Using MACE with MACE-MPA-0, runs for PdRuGe2 (P2_1) at different values of biaxial strain in the (001) plane are made until the strain normal to the plane comes within 0.30 % of −1.02 %. Runs can be done at -2.4, -1.2, +1.2 and +2.4 % only.

Starting point −2.4 % yields 3.17 %. Result too high at this point. It is known that a crystal that is stretched in a plane usually gets thinner across it. Following that, +1.2 % was tried and gave −1.22 %. That is within tolerance, so the search stops here. For the record, interpolating between the runs puts exactly −1.02 % near +1.04 %.